# Finding the pressure at which RbPbI2Br (P4/mmm) reaches a target lattice parameter c

Calculations with PBEsol in the unnamed plane-wave code are used to determine the pressure at which the lattice parameter c of RbPbI2Br (P4/mmm) equals 5.7337 Å, within a tolerance of 0.0100 Å. Calculations can be carried out only at the following settings: 0, 1, 2, 3 and 4 GPa.

The run at 0 GPa serves as a starting point and gives 5.8197 Å.

The value obtained so far is too high. Since pressure usually shortens the lattice parameters, the next run uses 2 GPa, which gives 5.6603 Å.

The last two runs suggest, by a linear estimate, a setting of about 1.1 GPa. The closest one available is 1 GPa, and it yields 5.7320 Å.

The result falls within the tolerance, and the search stops after three runs.

The table below lists all runs described above, in the order in which they were carried out.

| pressure (GPa) | c (Å) |
|---|---|
| 0 | 5.8197 |
| 2 | 5.6603 |
| 1 | 5.7320 |